I searched 17 crystals of three elements for a minimum direct gap of 0.863 eV, with a tolerance of 0.100 eV, calculating one candidate at a time with PBEsol+D3(BJ) in VASP.

Earlier calculations give the mean nearest-neighbour distance of each candidate, listed in the table below.

```
candidate         structure  mean nearest-neighbour distance (Å)
Sr3SbAs               Pm-3m                                3.078
Al4As3P                Pmm2                                2.396
GaBP2                 P-4m2                                2.086
SrSnO3               I4/mcm                                2.150
NaHS                   Pbcm                                1.821
SrSnO3                 Imma                                2.135
Zn2In2S5                R3m                                2.359
CsPbI3     cubic perovskite                                3.325
AlGa2As3               Imm2                                2.430
Ge2N2O                 Imm2                                1.812
GaAlN2               Pmn2_1                                1.892
LiHO                 P4/nmm                                1.292
GaAlSb2              Pmn2_1                                2.623
AlGa2As3               P3m1                                2.429
BeGeAs2               I-42d                                2.269
AlBP2                 P-4m2                                2.094
Mg5TeSe4              I-4m2                                2.569
```

In earlier results for crystals of three elements, the ones with a larger mean nearest-neighbour distance mostly had a smaller minimum direct gap, which is what I used here.

First I calculated Zn2In2S5 and got 0.307 eV. To bring the value up, SrSnO3 (Imma) is chosen for its smaller mean nearest-neighbour distance (2.135 Å). Result: 2.102 eV. A straight line through the last two results puts the target at a mean nearest-neighbour distance of about 2.290 Å. Of the candidates left, BeGeAs2 comes nearest with 2.269 Å, and it gives 0.894 eV. So this crystal is the answer, after three runs.